# Searching among crystals of space group P1 for a given longitudinal speed of sound

The task is to find, among 10 crystals of space group P1, a crystal whose longitudinal speed of sound is 4.3 km/s, with a tolerance of 0.1 km/s. Each candidate is calculated in turn using PET-MAD-S 1.6 in UPET 0.3.1. The mean atomic mass of each candidate is known already. The values are these:

| candidate | mean atomic mass (u) |
|---|---|
| Zn2CdHg3Te6 | 134.2 |
| AlIn5SbAs3P2 | 84.1 |
| In10SbAs6P3 | 90.6 |
| CuAsN2 | 41.6 |
| TaNbPN | 79.7 |
| ScGa4In3N8 | 48.8 |
| MgIn2SnAs4 | 84.0 |
| TaNb3As3P | 89.4 |
| Ga2InSb3As2P4 | 74.4 |
| Si4Ge4SnPb3 | 95.3 |

Within crystals of space group P1, earlier calculations suggest that a higher mean atomic mass usually comes with a lower longitudinal speed of sound. That tendency guides which candidate is tried next. For the first candidate, Si4Ge4SnPb3, the longitudinal speed of sound comes out at 3.8 km/s. As the result lies below the target, the next choice is AlIn5SbAs3P2, with a lower mean atomic mass of 84.1 u. It gives 4.3 km/s. This crystal meets the requirement, and the search is complete.